Among 9 crystals with the zinc-blende structure, the one with a maximum zone-centre phonon frequency without LO shift of 472 cm⁻¹, within 20 cm⁻¹, is sought. The maximum zone-centre phonon frequency without LO shift is calculated for one candidate at a time with rSCAN in VASP.

The mean atomic mass of each candidate is already known and is listed in the following table.

| candidate | mean atomic mass (u) |
|---|---|
| InAs | 94.9 |
| CdTe | 120.0 |
| ZrC | 51.6 |
| TiC | 29.9 |
| SnC | 65.4 |
| InN | 64.4 |
| ZnTe | 96.5 |
| InSb | 118.3 |
| InP | 72.9 |

Candidates were chosen with reference to earlier results for crystals with the zinc-blende structure, which show that a higher mean atomic mass mostly goes with a lower maximum zone-centre phonon frequency without LO shift.

For TiC, the first candidate, the maximum zone-centre phonon frequency without LO shift is calculated to be 569 cm⁻¹. As the value exceeds the target, a candidate with a higher mean atomic mass is chosen, namely ZrC (51.6 u), which yields 528 cm⁻¹. Assuming a linear relation between the last two points, the target corresponds to a mean atomic mass of roughly 81.2 u. Among the candidates left, InP is closest at 72.9 u, and it yields 299 cm⁻¹. The straight line through the latest two results reaches the target near a mean atomic mass of 56.8 u. InN, whose mean atomic mass of 64.4 u is the closest of the remaining candidates, is calculated next and gives 467 cm⁻¹. This is within the tolerance of the target, 472 cm⁻¹, and this crystal is therefore identified as the one sought. The search ended after four runs.